The question was at which biaxial strain in the (001) plane the volume per atom of CsO (Immm) reached 25.735 Å³, within 0.070 Å³. It was answered with PET-MAD-S 1.6 calculations in UPET. Runs were available for -1.2, 0, +1.2 and +2.4 %, and only for these.

The run at 0 % came first and yielded 26.244 Å³.

It is known that stretching a crystal usually gives it more volume. With the value too high, −1.2 % was chosen next and gave 25.772 Å³.

This was within the tolerance, and the search ended after two runs.